This search looks for the biaxial strain in the (0001) plane at which the minimum direct gap of LaCuO2 (R-3m) comes to 2.919 eV, to within 0.020 eV. r2SCAN calculations, run in the unnamed code. The grid of settings is fixed at -2.4, -1.2, 0, +1.2 and +2.4 %, so every run has to use one of these.

The first calculation, at 0 %, returns 2.751 eV. Result too low, direction unknown. At -1.2 %: 2.834 eV. A straight line through the last two runs reaches the target near -2.4 %. Nearest available setting -2.4 % gives 2.910 eV. Close enough to the target of 2.919 eV. Search finished.